The question here is what biaxial strain in the (11-20) plane brings the volume per atom of Ge (P6_3/mmc) to 23.651 Å³, to within 0.080 Å³. Calculations with Tersoff in LAMMPS answer it. The runs are limited to the following settings: 0, +1.5, +3 and +4.5 %.

Run 1 at 0 % comes out at 22.626 Å³. Stretching a crystal usually gives it more volume. Given that the value is too low, +1.5 % is the sensible next setting, and it gives 23.153 Å³.

Drawing a straight line through the last two results puts the target near +2.9 %. I ran the nearest setting, +3 %, and got 23.678 Å³. This one is inside the tolerance, and the search ends with three runs.